A crystal with a given formation energy among crystals of space group I-4

Target: a formation energy of -0.678 eV/atom, within 0.090 eV/atom. Candidates: 11 crystals of space group I-4. Each is calculated with r2SCAN in VASP, one at a time.

Earlier calculations provide the mean nearest-neighbour distance for all candidates. They are listed here.

| candidate | mean nearest-neighbour distance (Å) |
|---|---|
| HfCuAgHgS4 | 2.3788 |
| InTlCu2Se4 | 2.4790 |
| InAgAuBSe4 | 2.2886 |
| LaScTaNbO8 | 1.9583 |
| AlAg2BSe4 | 2.2653 |
| NaInW2O8 | 1.8951 |
| AlGaInBiSb4 | 2.7563 |
| Sr2WTeO8 | 1.9406 |
| W2SiGeO8 | 1.8315 |
| AlGaIn2N4 | 1.9702 |
| AlIn2AsN4 | 2.0023 |

Earlier results for crystals of space group I-4 show that those with a larger mean nearest-neighbour distance mostly have a higher formation energy. This guides the choice. A first calculation on AlAg2BSe4 gives -0.427 eV/atom. The value is above the target, so we pick a smaller mean nearest-neighbour distance. AlIn2AsN4 has 2.0023 Å and gives -0.111 eV/atom. The result for AlIn2AsN4 moved away from the target, against the rule of thumb. The mean nearest-neighbour distance is not all that counts. The search continues. To bring the value down, a crystal with a smaller mean nearest-neighbour distance is chosen. This is W2SiGeO8 (1.8315 Å), which gives -1.931 eV/atom. The linear estimate for the mean nearest-neighbour distance is about 1.9491 Å. Sr2WTeO8 comes closest among the remaining candidates, at 1.9406 Å. Result: -2.431 eV/atom. For Sr2WTeO8, the value moved the wrong way. The mean nearest-neighbour distance is therefore not the only factor. The search goes on. To bring the value up, a crystal with a larger mean nearest-neighbour distance is chosen. This is AlGaIn2N4 (1.9702 Å), which gives -0.622 eV/atom. This crystal matches the target. No further candidates are needed.